### Finding the strain along [111] under uniaxial stress that gives LaTiAlSnO6 (F-43m) a desired volume per atom

The aim here is to find the strain along [111] under uniaxial stress at which LaTiAlSnO6 (F-43m) has a volume per atom of 11.714 Å³ to within 0.009 Å³. We address this with PBE in VASP. Runs are available at -1, 0, +1 and +2 % and at no other settings.

Beginning at 0 %, we find 11.650 Å³.
The value so far is too low. Since stretching a crystal usually gives it more volume, the next run moved to +2 %, which gave 11.773 Å³.
From a straight line through the last pair of results, the target should be reached near +1.0 %. The nearest setting available to us is +1 %, and it yields 11.710 Å³.
This is close enough to 11.714 Å³ to satisfy the tolerance, and the search stops at this point.